We had 10 crystals that contain germanium and wanted one with a maximum zone-centre phonon frequency without LO shift of 782 cm⁻¹, give or take 20 cm⁻¹. Each candidate took its own MACE-MPA-0 calculation in MACE, one after the other.

What we knew going in was the mean atomic mass of each candidate, shown below.

| candidate | mean atomic mass (u) |
|---|---|
| Ge2Bi2Se5 (Cm) | 106.45 |
| Ti2Mo2SiGe (P4mm) | 64.72 |
| ZnGeO2 (P3m1) | 42.50 |
| CsAgGe2Cl6 (P4/mmm) | 59.87 |
| AgIrGe2 (Pmn2_1) | 111.34 |
| CoPdGe2 (P2_1) | 77.65 |
| MgGeN2 (I-42d) | 31.24 |
| GeCO4 (F-43m) | 24.77 |
| YTlGe2N4 (I-4) | 61.82 |
| PtGe4 (P4/nbm) | 97.12 |

Among crystals that contain germanium, earlier results showed a higher mean atomic mass mostly going with a lower maximum zone-centre phonon frequency without LO shift, and that guided which candidate we picked.

We picked Ti2Mo2SiGe to start with, and it came out at 326 cm⁻¹. The value was too low. Next came GeCO4, a crystal with a lower mean atomic mass (24.77 u), and it gave 1196 cm⁻¹. We drew a straight line through the last two points, which hit the target at a mean atomic mass of about 43.78 u. The closest remaining candidate was ZnGeO2 (42.50 u), and it came out at 508 cm⁻¹. A straight line through the last two results put the target at a mean atomic mass of about 35.44 u. Of the crystals left, MgGeN2 came nearest, with 31.24 u, and it gave 699 cm⁻¹. We stopped the search without a match. Going by the rule that guided it and what we had already computed, the mean atomic mass had to land between 24.77 u and 31.24 u to reach 782 cm⁻¹. No candidate we hadn't tried yet sat in that window. Of everything we ran, MgGeN2 came closest, with 699 cm⁻¹.